### Which of the crystals that contain tantalum has the wanted density?

Which of 11 crystals that contain tantalum has a density of 10.21 g/cm³, to within 0.20 g/cm³? We calculate the density for one candidate at a time, using PBEsol in VASP.

For each candidate we already know the mean atomic mass, as shown in the following table.

```
candidate   structure  mean atomic mass (u)
Ti2TaVMo2        Imm2                 86.59
TaAl2Co          Fmmm                 73.46
TaNb2N3         P-6m2                 68.13
TaVC2            Imm2                 63.98
ScTaPt2          Amm2                154.02
Ta2VN3          P-6m2                 75.81
TaAlCoRu         P4mm                 91.98
Ta2FeCuO7          C2                 53.93
TiTaNb2Co8       P3m1                 73.84
Zr2TiTaSi8       Amm2                 53.00
TaReTe2S2        Imm2                114.41
```

Among crystals that contain tantalum, earlier results show that a higher mean atomic mass mostly goes with a higher density. This trend helps us decide which candidate to try next.

The search opens with TaNb2N3, whose density is 10.62 g/cm³.

This is too high, so we turn to a crystal with a lower mean atomic mass: TaVC2, whose mean atomic mass is 63.98 u. It gives 10.35 g/cm³.

We have therefore found the crystal we were looking for, after two runs in total.